The question is which of 12 films that contain selenium has an ionisation energy of 4.9 eV, within 0.1 eV. The ionisation energy is calculated one candidate at a time with PBEsol in Quantum ESPRESSO.

Earlier calculations give the band gap for every candidate. The following table lists them.

```
candidate        crystal structure                     film  band gap (eV)
MgZn2Se3(010)                 Imm2                   18.3 Å          1.842
MgZn3CdSe5(100)               Imm2                    4.1 Å          2.171
Pb4TeSe3(100)                 C2/m                    7.1 Å          0.243
Zn3SeS2(11-20)                 R3m                    3.9 Å          2.930
Cd3Hg2Se5(100)               I-4m2                    8.7 Å          0.921
BiSeCl(001)                   Pnma                   15.0 Å          1.629
Pb2TeSe(100)                  C2/m                   14.5 Å          0.495
Zn5TeSeS3(010)                Imm2                    7.9 Å          1.495
BaSeO3(010)                 P2_1/m                    5.6 Å          4.436
Bi2SeO2(101)                I4/mmm                   11.1 Å          1.308
PbSe(001)                rock salt                    6.1 Å          1.125
Ti4SeO7(100)                     –  12 Å, Se at the surface          1.158
```

Earlier results for films that contain selenium show that those with a larger band gap mostly have a higher ionisation energy. This trend guides the choice of candidates.

The calculation for Zn5TeSeS3(010) comes first. It yields 5.2 eV. The value is above the target. The next candidate needs a smaller band gap. PbSe(001) has 1.125 eV and gives 4.4 eV. From a linear estimate through the last two points, the target lies at a band gap of about 1.356 eV. Bi2SeO2(101), at 1.308 eV, comes closest and returns 4.6 eV. The search ends here without a match. The results so far and the search rule place the wanted crystal at a band gap between 1.308 eV and 1.495 eV. None of the untried candidates has a band gap in that range. The closest result was that of Zn5TeSeS3(010), at 5.2 eV.